The search varies the biaxial strain in the (111) plane until the volume per atom of MnSi (P2_13) matches 11.919 Å³ within 0.030 Å³, using PET-OMat-S in UPET. Only the settings 0, +1, +2 and +3 % are available for this search.

At 0 %, the first calculation gives 11.556 Å³. The value so far is too low. Since stretching a crystal usually gives it more volume, the search moves to +1 %, which gives 11.739 Å³.

A linear estimate from the last two runs puts the target near +2.0 %. The run at +2 %, the closest setting available, gives 11.924 Å³. This lies within the tolerance, so the search stops here.